**SrS (rock salt): setting the mean nearest-neighbour distance by changing the thickness of a film with (110) faces**

At which thickness of a film with (110) faces does the mean nearest-neighbour distance of SrS (rock salt) reach 2.938 Å, within 0.006 Å? Calculations with revPBE+D3(BJ) in CP2K answer this. Only the values 4.2, 8.5, 12.7 and 16.9 Å can be sampled in the calculations.

A first run at 12.7 Å yields 2.923 Å. Too low so far. To find the direction, a second run is made at 8.5 Å, giving 2.892 Å.

That step went the wrong way. Turning back, the run at 16.9 Å gives 2.940 Å. This value is close enough to the target. The search is complete after three runs.

Below is the full list of runs, in the order in which they were made.

\begin{tabular}{lr}
\hline
thickness (Å) & mean nearest-neighbour distance (Å) \\
\hline
12.7 & 2.923 \\
8.5 & 2.892 \\
16.9 & 2.940 \\
\hline
\end{tabular}